Which of the 12 crystals of three elements has a minimum direct gap of 2.08 eV? A result within 0.10 eV is accepted, and the minimum direct gap is obtained for each candidate separately from PBE calculations in VASP 6.6.1. The calculations were performed on structures previously relaxed with r2SCAN.

For all candidates, the mean atomic mass is known in advance. The values are as follows.

```
candidate  structure  mean atomic mass (u)
B3PN2           Imm2                  15.2
LiBiO2          R-3m                  62.0
YScO3           R-3c                  36.4
Ge3SnTe4        C2/m                 105.9
RbBiO2          R-3m                  81.6
MgZn2O3       I4/mmm                  33.8
Hf3Si3N8        Imm2                  52.3
SiGeO4        P2_1/c                  27.5
TaNbSe5           P1                  95.5
SiGeO4          P2_1                  27.5
AlCuS2         I-42d                  38.7
ZrTi3O8           P2                  30.2
```

The selection is guided by earlier results for crystals of three elements, in which a higher mean atomic mass mostly accompanies a smaller minimum direct gap. The first candidate chosen is LiBiO2. Its minimum direct gap is calculated as 1.46 eV. As the result is too low, Hf3Si3N8 is taken next, its mean atomic mass of 52.3 u being lower. The calculation gives 2.11 eV. This result is within the tolerance of the target, so the search among the crystals is complete.